The task is to find the thickness of a film with (010) faces that brings the density of states near the Fermi level of NbW (Cmmm) to 1.20 states/eV per atom within 0.02 states/eV per atom. To this end, calculations were performed with r2SCAN in GPAW 26.7.0. All calculations start from structures that had previously been relaxed with PBE. The runs are restricted to 4.6, 9.1, 13.7 and 18.2 Å, and no other settings are available.

The initial run was made at 13.7 Å and produced 0.76 states/eV per atom. This value is too low, and a single run does not show in which direction to proceed. A second run was therefore made at 4.6 Å, giving 1.19 states/eV per atom. This value agrees with the target of 1.20 states/eV per atom within the tolerance, and the search ends here.